## Search for the biaxial strain in the (001) plane at which ZrGeO4 (I4_1/a) reaches a set in-plane stress

I want to find the biaxial strain in the (001) plane at which ZrGeO4 (I4_1/a) has an in-plane stress of 7.008 GPa, within 0.700 GPa. For this, I run HSE06 calculations in the unnamed code. The protocol allows runs at -1.5, -0.75, +0.75 and +1.5 % and at no other settings.

The first run, at -0.75 %, gives -3.747 GPa. The result so far is too low. Since more stretching needs more tensile stress, I move to +0.75 %, which gives 3.578 GPa.

Drawing a straight line through the last two runs puts the target at roughly +1.45 %. I take +1.5 %, the nearest available, and get 6.963 GPa. That meets the target of 7.008 GPa within the tolerance, and the search ends after three runs.